An elastic constant C11 of 250.86 GPa, within 10.00 GPa, is the target for a search among 10 crystals that contain barium. The calculations use SevenNet-0 in SevenNet 0.13.0, one candidate after another.

Earlier calculations give the mean nearest-neighbour distance of each candidate:

\begin{tabular}{lrr}
\hline
candidate & structure & mean nearest-neighbour distance (Å) \\
\hline
Ba3Zr2O7 & I4/mmm & 2.29 \\
BaHf2PbO6 & P4/mmm & 2.26 \\
BaLiBi & P-62m & 3.34 \\
Ba3Mg2HgB3O9F3 & R3 & 1.77 \\
BaHf2SnO6 & P4/mmm & 2.25 \\
BaSrTiRuO6 & P4/mmm & 2.15 \\
Ba2CuSe3 & P-6 & 2.60 \\
BaZrNi2Sb2 & R3m & 2.69 \\
Ba3SiS & Pm-3m & 3.18 \\
Ba3Zr2NbO9 & P4/mmm & 2.27 \\
\hline
\end{tabular}

Among crystals that contain barium, a larger mean nearest-neighbour distance has mostly gone with a lower elastic constant C11 in earlier results, and the search uses this as a guide.

First comes BaHf2PbO6. Its elastic constant C11 is 305.97 GPa. To lower the result, a crystal with a larger mean nearest-neighbour distance is taken: Ba2CuSe3 (2.60 Å). Its result is 31.12 GPa. A straight line through the last two results puts the target at a mean nearest-neighbour distance of about 2.33 Å. Of the crystals left, Ba3Zr2O7 comes nearest (2.29 Å) and gives 228.29 GPa. Too low, so the search moves to a smaller mean nearest-neighbour distance. The choice is Ba3Zr2NbO9, with 2.27 Å, which gives 278.78 GPa. After four runs, no crystal has been found. The results and the guiding rule place the mean nearest-neighbour distance of the wanted crystal between 2.27 Å and 2.29 Å. None of the remaining candidates has a mean nearest-neighbour distance in this interval. The nearest value, 228.29 GPa, belongs to Ba3Zr2O7.